We sought the biaxial strain in the (0001) plane at which the density of YB2 (P6/mmm) reaches 5.11 g/cm³ within 0.01 g/cm³, using PBEsol calculations in VASP. Calculations are available only at the following settings: 0, +0.8, +1.6 and +2.4 %.

At 0 %, the calculation gives 5.18 g/cm³. It is known that stretching a crystal usually lowers its density. As the value so far was too high, the search moved to +1.6 %, where the result was 5.05 g/cm³. A straight line through the last two runs reaches the target at about +0.86 %. The nearest available setting, +0.8 %, gives 5.11 g/cm³. This lies within the tolerance of the target value, and the search therefore stops here.